### Dependence of the transverse strain of Ba3SnO (Pm-3m) on the strain along [001] under uniaxial stress

To find the strain along [001] under uniaxial stress for which the transverse strain of Ba3SnO (Pm-3m) is -0.67 % (within 0.07 %), I ran a series of WC calculations in SIESTA. Only -3, -1.5, +1.5 and +3 % can be used as settings.

At -1.5 %, the first calculation yields 0.35 %.

The value so far is too high. Since a crystal that is stretched in one direction usually shrinks across it, I moved to +3 %, which gave -0.65 %.

This falls within the tolerance, which ends the search after two runs.